## Biaxial strain in the (001) plane as a route to a target strain normal to the plane in Al5InSb6 (Pm)

The question here is the biaxial strain in the (001) plane at which Al5InSb6 (Pm) attains a strain normal to the plane of 0.58 %, within 0.06 %, and it is answered by calculations with PBEsol in VASP. Runs could be performed at -1, -0.5, +0.5 and +1 % and at no other settings.

At +0.5 %, the first run yields -0.29 %. Here the value was too low, and a crystal that is stretched in a plane usually gets thinner across it. The next setting chosen on that basis was -0.5 %, giving 0.28 %. On a straight line through the two latest results, the target falls at about -1.03 %, and the run at -1 %, the nearest available setting, gives 0.58 %. That result is within the tolerance, and no further runs were needed.